This search sought the biaxial strain in the (001) plane giving NiIrSi2 (Pmm2) a density of 10.115 g/cm³, within 0.020 g/cm³. All runs used PBEsol with VASP 6.6.1. Runs were possible only at -1, 0, +1 and +2 %.

The first run, at +2 %, gave 9.993 g/cm³.

The last value came out too low. As stretching a crystal usually lowers its density, the appropriate side was clear, and 0 % produced 10.252 g/cm³.

The last two results, joined by a straight line, pointed to about +1.1 %. The nearest setting was +1 %, which gave 10.125 g/cm³.

With 10.125 g/cm³ at +1 %, the target of 10.115 g/cm³ was reached after three runs.